The target is a transverse speed of sound of 3.947 km/s, with a tolerance of 0.070 km/s, among 9 crystals that contain arsenic. Each candidate is calculated in turn with AM05 in VASP.

For each candidate, the table gives the mean atomic mass, which is known beforehand.

```
candidate	structure	mean atomic mass (u)
TiAs	rock salt	61.4
B4Sb3As	P-43m	60.4
Al3SbAs2	I-4m2	58.8
GaAs	zinc blende	72.3
B2SbAs	P-4m2	54.6
AlGa2As3	I-4m2	65.2
Ca3Ag3AsP2	P-62m	64.5
B4SbAs3	P-43m	48.7
BAs	zinc blende	42.9
```

The choice of candidates follows a pattern seen in earlier results for crystals that contain arsenic: a higher mean atomic mass mostly comes with a lower transverse speed of sound.

1. A first calculation for GaAs yields a transverse speed of sound of 2.871 km/s.
2. Too low. The search turns to B4Sb3As, whose mean atomic mass of 60.4 u is lower, and finds 3.958 km/s.

Here the search is complete. This is the crystal that matches 3.947 km/s.